Candidates for a given effective hole mass among crystals of four elements

Among 13 crystals of four elements, a crystal with an effective hole mass of 1.541 mₑ, within 0.070 mₑ, is sought. Candidates are calculated one after the other with LDA in SIESTA. Relaxation of the crystal structures was carried out earlier with PBEsol.

Values of band gap from earlier calculations are given below for each candidate.

```
candidate    structure  band gap (eV)
Ga5SbAs2P2          Cm           0.41
YScGaN3           Imm2           0.81
ZrSnPb2O6         P4mm           2.22
ZrHfPb2O6         P4mm           2.13
Al2GaBAs4        P-42m           0.65
Y2TaNbO8            P1           2.63
MgZn3Te2Se2       P3m1           0.76
Al3InSb2P2        Fmm2           0.47
Ti2Pt2SiGe         R3m           0.87
BaSc2HfO6       Pmc2_1           3.42
Al2GaIn2As5         Cm           0.55
Sc2GaInS6           Cm           1.30
Zr2HfSiO8          I-4           4.05
```

In choosing candidates, use is made of earlier results for crystals of four elements, in which a larger effective hole mass was mostly found where the band gap was larger. A first calculation was made for Ga5SbAs2P2, giving 0.085 mₑ. The value is too low. The search moves to a larger band gap. For BaSc2HfO6, with 3.42 eV, the result is 1.520 mₑ. With this result, the crystal sought is identified, and the search is stopped.